Calculations with PET-OMat-S+D3(BJ) in UPET locate the share of Zn replaced by Mg that brings the lattice parameter b of Zn3HgSe2S2 (Cm) to 6.983 Å, within 0.010 Å. Values exist only at 0, 33.3, 50, 83.3 and 100 %, with no intermediate settings.

Initially, at 83.3 %, the value is 7.113 Å. The result exceeds the target, and a single run fixes no direction, so a trial at 33.3 % is made, giving 6.987 Å. The target of 6.983 Å is thus met within the tolerance.